### Matching a set value of longitudinal speed of sound in a screen of crystals of three elements

Among 10 crystals of three elements, one with a longitudinal speed of sound of 6.6 km/s, within 0.2 km/s, was sought. The longitudinal speed of sound was calculated for one candidate at a time with Quantum ESPRESSO 7.5 at the LDA level.

The candidates are listed below together with their mean nearest-neighbour distance, taken from earlier calculations.

```
candidate     structure  mean nearest-neighbour distance (Å)
Hf4C3N            Pm-3m                                 2.27
CdPb2S3           P-3m1                                 2.80
GaB2P3             P3m1                                 2.00
Zn4TeSe3          P-43m                                 2.44
Al4P3N            P-43m                                 2.10
PtWMo2           P4/mmm                                 2.75
ScNiAs     half-Heusler                                 2.47
ZrCO4          I4_1/amd                                 1.51
TiNiGe     half-Heusler                                 2.40
Nb2CN            P4/mmm                                 2.19
```

In earlier results for crystals of three elements, candidates with a larger mean nearest-neighbour distance mostly showed a lower longitudinal speed of sound. The search is directed accordingly.

The search was started with PtWMo2. Its longitudinal speed of sound was found to be 5.6 km/s. The value falls short of the target. Accordingly, ScNiAs, whose mean nearest-neighbour distance is smaller at 2.47 Å, was calculated next and yielded 6.2 km/s. Drawing a straight line through the previous two results pointed to a mean nearest-neighbour distance of about 2.28 Å. Among those left, Hf4C3N (2.27 Å) was closest. Its result was 6.5 km/s. This crystal is therefore the one that was sought, and the search is ended.